## Which share of Cr replaced by Mo gives the wanted density for NbCr2 (cubic Laves)

I look for the share of Cr replaced by Mo that gives NbCr2 (cubic Laves) a density of 8.0 g/cm³, within 0.1 g/cm³. Method: OFR2, run in VASP. Runs are possible at 0, 25, 50, 75 and 100 % only.

First run, at 100 %: 9.3 g/cm³. Since the first run sat at an extreme setting and gave too high a value, only one direction is left to search. The next run used 50 %. It gave 8.8 g/cm³. Right way, too small a step. I try 25 %, which gives 8.4 g/cm³. The last step went the right way, only not far enough. At 0 % the result is 8.1 g/cm³. That is within the tolerance, so I stop here.